Search among crystals that contain selenium for a given mean nearest-neighbour distance

The question is which of 8 crystals that contain selenium reaches a mean nearest-neighbour distance of 2.542 Å, with a tolerance of 0.020 Å. Candidates are calculated individually with PBE in VASP.

The following table gives the known mean atomic mass of each candidate.

```
candidate           mean atomic mass (u)
Be2Hg2SeS3 (P3m1)                     74
Ge2BiSb3Se8 (C222)                    97
BaTiSe3 (Amm2)                        84
Mg6Te3Se2S (P-62m)                    60
Al6Se7 (P2_1/m)                       55
Fe3Se2S (P-6m2)                       60
AlGaCu2Se4 (I-4)                      67
Pb3SeS2 (P3m1)                       127
```

In earlier results for crystals that contain selenium, the mean atomic mass and the mean nearest-neighbour distance mostly rise together: a higher mean atomic mass comes with a larger mean nearest-neighbour distance. This is used to select candidates. The first calculation, for Mg6Te3Se2S, yields a mean nearest-neighbour distance of 2.791 Å. Since the value is above the target, a crystal with a lower mean atomic mass is chosen next. This is Al6Se7 (55 u), which gives 2.548 Å. The value falls inside the tolerance. This is the crystal the search was for.